Among 11 crystals that contain zirconium, I searched for one with a formation energy within 0.10 eV/atom of −0.73 eV/atom, calculating the candidates one at a time with PBEsol in VASP.

For each candidate, the volume per atom is already known from earlier calculations. I collect these values in the following table.

| candidate | volume per atom (Å³) |
|---|---|
| ZrIr2MoSi2 (Pmc2_1) | 14.85 |
| ZrNbSi2O8 (I-4m2) | 10.73 |
| ZrAl8Co4 (I4/mmm) | 13.49 |
| BaZrAl2O6 (P4/mmm) | 10.46 |
| ZrWSi3Ge (Amm2) | 15.05 |
| Zr2TiMoSi8 (Amm2) | 15.07 |
| Zr2AlWN4 (Cm) | 10.90 |
| Zr3Ge3N8 (P-6) | 14.67 |
| Zr2V3Mn (R-3m) | 15.40 |
| ZrMoSi (Pnma) | 16.53 |
| Zr3SnO4F6 (Fm-3m) | 11.47 |

For crystals that contain zirconium, earlier results indicate that a larger volume per atom mostly goes with a higher formation energy, and I chose the candidates with this in mind.

For the first candidate, BaZrAl2O6, the formation energy is −3.00 eV/atom. Since the result is too low, the next candidate has a larger volume per atom. I chose Zr3Ge3N8 (14.67 Å³), which gives −0.76 eV/atom. This crystal meets the target of −0.73 eV/atom, and I ended the search here.